The aim here is to identify, among 15 crystals of two elements, a crystal whose band gap equals 2.3 eV within 0.2 eV. Candidates are calculated one after another with HSE06 in the unnamed code. These calculations start from structures that had already been relaxed with PBEsol. The mean atomic mass of each candidate, already known, is listed in the following table.

| candidate | mean atomic mass (u) |
|---|---|
| SiC (wurtzite) | 20.05 |
| NbTe (NiAs type) | 110.25 |
| TiO2 (I4_1/amd) | 26.62 |
| AlN (zinc blende) | 20.49 |
| CdTe (NiAs type) | 120.00 |
| MnO (P4_2/mmc) | 35.47 |
| GaP (zinc blende) | 50.35 |
| Ti2O3 (R-3c) | 28.75 |
| RuSn (P6/mmm) | 109.89 |
| NiO (R-3m) | 37.35 |
| In2O3 (R-3c) | 55.53 |
| Au3Bi (Fm-3m) | 199.97 |
| Co3Ni5 (P2/m) | 58.78 |
| Nb2O5 (Pmmn) | 37.97 |
| SiC (P3m1) | 20.05 |

Earlier results for crystals of two elements show that those with a higher mean atomic mass mostly have a smaller band gap, and this guides the choice of candidates.

NiO is calculated first and gives 4.7 eV. Being too high, this value points to a crystal with a higher mean atomic mass. RuSn, with 109.89 u, is calculated next and gives 0.0 eV. A straight line through the last two results places the target at a mean atomic mass of about 74.39 u. Of the remaining candidates, Co3Ni5 comes closest, with 58.78 u, and gives 0.0 eV. Since the value falls short of the target, the next candidate should have a lower mean atomic mass. The choice falls on Nb2O5 (37.97 u), which gives 3.6 eV. Drawing a straight line through the two most recent results, the target corresponds to a mean atomic mass of approximately 45.48 u. The closest remaining candidate is GaP, at 50.35 u, which gives 2.3 eV. This crystal is therefore the one sought, and the search ends.